**Tuning the Debye temperature of CdSe (wurtzite) through the pressure**

The aim of this part of the work was to locate the pressure for which the Debye temperature of CdSe (wurtzite) equals 169 K within a tolerance of 2 K. The calculations were carried out with PBEsol in VASP. Since runs are possible only at 0, 2, 4 and 6 GPa, the answer is restricted to these values.

At 6 GPa, the initial run gives 139 K. The opening run used an extreme setting and fell short of the target. This left settings on only one side to test, so 4 GPa was tried next and yielded 158 K.

A straight line through the last two results reaches the target at about 2.8 GPa. The nearest available setting is 2 GPa, which gives 168 K. The result is thus within the tolerance, and the search concluded after three runs in total.